**A screen of crystals of three elements by effective hole mass**

Out of 9 crystals of three elements, which one has an effective hole mass of 0.43 mₑ (within 0.10 mₑ)? To find out, we calculated the effective hole mass for the candidates one after the other, using revPBE+D3(BJ) in SIESTA. We did not relax the structures in this step. They had already been relaxed with PBEsol. Earlier calculations give us the band gap of each candidate, listed in the following table.

| candidate | structure | band gap (eV) |
|---|---|---|
| Si3PbC4 | Amm2 | 0.584 |
| Al4Sb3As | P-43m | 0.925 |
| Mg4ZnO5 | I4/mmm | 3.011 |
| Si3CO8 | Cmmm | 2.068 |
| SiGeO4 | P2_1 | 4.289 |
| Ge3CO8 | Cmmm | 0.681 |
| InAlN2 | R3m | 1.017 |
| Al4SbAs3 | P-43m | 0.825 |
| MgGeO3 | C2/m | 2.943 |

Previous results for crystals of three elements suggest that the band gap and the effective hole mass tend to rise together: a larger band gap mostly means a larger effective hole mass. We let this guide our choice. We started with SiGeO4, which gives 2.77 mₑ. The value is above the target, so we picked InAlN2, which has a smaller band gap (1.017 eV). Its result is 0.38 mₑ. The result for InAlN2, 0.38 mₑ, is within the tolerance, so InAlN2 is our answer. The search took two runs.